Our goal is a density of 5.766 g/cm³, within 0.100 g/cm³, and the candidates are 8 crystals of space group P-4m2 that contain selenium. Each is calculated separately with AM05 using VASP. The following table gives the known mean atomic mass of each candidate.

```
candidate,mean atomic mass (u)
Mg2SeS,39.9
NaLi2AgSe2,50.4
Hg2TeSe,151.9
Ga3CuP2Se2,61.6
Cd2SeS,84.0
Zn2SeS,60.4
InAgSe2,95.2
Hg2SeS,128.1
```

Among crystals of space group P-4m2 that contain selenium, a higher mean atomic mass has mostly gone together with a higher density in earlier results, and the search uses this to decide which candidate to try. Taking Cd2SeS first, we obtain 5.214 g/cm³. Since the value lies below the target, we turn to a crystal with a higher mean atomic mass, namely InAgSe2 with 95.2 u, and obtain 5.729 g/cm³. This crystal is therefore the one the search was looking for.